The target is an extinction coefficient at 193 nm of 1.564, with a tolerance of 0.020. There are 8 crystals of space group I-42m that contain sulfur to choose from. Each extinction coefficient at 193 nm comes from an r2SCAN calculation in VASP.

The table below lists the band gap of each candidate. These values come from earlier calculations.

```json
[
  {"candidate": "Li2GaInS4", "band gap (eV)": 2.561},
  {"candidate": "Mg2InAgS4", "band gap (eV)": 2.217},
  {"candidate": "Mg2GaAgS4", "band gap (eV)": 2.616},
  {"candidate": "GaInCu2S4", "band gap (eV)": 0.608},
  {"candidate": "GaInAg2S4", "band gap (eV)": 0.855},
  {"candidate": "GaInAu2S4", "band gap (eV)": 0.000},
  {"candidate": "ZnCu2GeS4", "band gap (eV)": 0.790},
  {"candidate": "Cu2HgGeS4", "band gap (eV)": 0.319}
]
```

Earlier results for crystals of space group I-42m that contain sulfur show a trend. Those with a larger band gap mostly have a lower extinction coefficient at 193 nm. This trend guides the choice of candidates. For GaInAg2S4, the first candidate, the extinction coefficient at 193 nm is 1.515. The value falls short of the target. The search moves to a smaller band gap. ZnCu2GeS4 has 0.790 eV and gives 1.553. This crystal meets the target. No further candidates were checked.